Suppose we need the surface energy of MoSn2 (P6_222) to be 0.89 J/m², within 0.01 J/m². Calculations with MACE-MPA-0 in MACE tell us which thickness of a film with (0001) faces achieves this. Calculations are available only at the following settings: 4.9, 7.4, 9.8 and 12.3 Å.

A first calculation at 12.3 Å yields 0.74 J/m². The opening run was placed at the edge of the range of settings. Its result fell short of the target, which leaves only the settings on one side to explore. Moving to 9.8 Å gives 0.76 J/m².

We are closer but not there yet, so the next run goes further, to 4.9 Å. It yields 0.89 J/m². At 4.9 Å we obtain 0.89 J/m², which meets the target. The search needed three runs.